The aim here is to find the biaxial strain in the (10-10) plane at which the volume per atom of B (R-3m) reaches 6.83 Å³, within 0.01 Å³. This is done with calculations using PET-MAD-S 1.6 in UPET. Calculations can only be carried out at the following settings: -2.4, -1.6, -0.8 and 0 %.

A first run is made at 0 %, and it gives 7.13 Å³. Because stretching a crystal usually gives it more volume, and the value at this point is too high, it makes sense to move to -0.8 %. This run gave 7.03 Å³. Following a straight line through the last two points, the target should be reached at about -2.40 %. At -2.4 %, the closest setting available, the result is 6.83 Å³. The result is within the tolerance, so the search is complete after three runs.

For reference, the runs described so far are summarised below in the order in which they were done.

```
strain (%)  volume per atom (Å³)
0                           7.13
-0.8                        7.03
-2.4                        6.83
```